The goal is to find the biaxial strain in the (100) plane at which the density for Sc2AlGa (Cmmm) comes to 3.92 g/cm³, within 0.01 g/cm³. I ran PBE calculations in CP2K 2026.2 at several settings. Keep in mind that runs are only possible at 0, +0.8, +1.6 and +2.4 %, so the answer has to be one of those settings.

At 0 %, the first calculation comes out at 4.03 g/cm³. As the value is too high and stretching a crystal usually lowers its density, the search shifts to +0.8 %. That run gave 3.99 g/cm³.

Going by a straight line through the previous two points, the target should be near +2.20 %. At +2.4 %, the nearest setting on offer, the result is 3.92 g/cm³. Good enough, as it's inside the tolerance, and the search ends there.